### Reaching a chosen bulk modulus in ScN (rock salt) by adjusting the share of Sc replaced by Y

For ScN (rock salt), the share of Sc replaced by Y giving a bulk modulus of 172.7 GPa within 2.0 GPa is sought through PBE calculations in VASP 6.6.1. The accessible settings are limited to 0, 25, 50, 75 and 100 %.

At 100 %, the initial calculation yields 159.4 GPa. An initial calculation at the limit of the range gave a value below the target. Only settings in one direction are therefore left, and 75 % follows with 165.8 GPa. The linear estimate from the last two runs is about 48 %. At 50 %, nearest to it, the result is 173.6 GPa. This lies within the tolerance of the target, so the search ends after three runs.

The table below collects every run reported here, ordered as carried out.

| share replaced (%) | bulk modulus (GPa) |
|---|---|
| 100 | 159.4 |
| 75 | 165.8 |
| 50 | 173.6 |